## Search for a target density among crystals of three elements

I look among 12 crystals of three elements for one with a density of 4.087 g/cm³, to within 0.200 g/cm³. Each candidate is calculated in turn with PBE in the unnamed plane-wave code.

For all candidates the mean atomic mass is known beforehand, as listed here:

| candidate | structure | mean atomic mass (u) |
|---|---|---|
| MgGeN2 | P3m1 | 31 |
| MgSiO3 | Pnma | 20 |
| Na6BiAs | P4/mmm | 53 |
| TaNbC | P2/m | 95 |
| Zr2HfO6 | P-3m1 | 51 |
| MgZn3O4 | P3m1 | 36 |
| GeSnC14 | P-4m2 | 22 |
| Ba2ZnN2 | I4/mmm | 74 |
| TiAl3Ru2 | Pmmm | 55 |
| Fe2CoNi | Cm | 57 |
| MgSnO3 | C2/m | 38 |
| AlIn5N6 | Cm | 57 |

I go by a trend from earlier results for crystals of three elements: the ones with a higher mean atomic mass mostly also have a higher density.

1. For TaNbC, the first candidate, the density is 11.245 g/cm³.
2. Above target, so I go to GeSnC14, with a lower mean atomic mass of 22 u, and get 4.862 g/cm³.
3. Since the value is too high, I pick MgSiO3, whose mean atomic mass is lower at 20 u. Result: 3.973 g/cm³.

It matches 4.087 g/cm³ within the tolerance, so this is the crystal I wanted.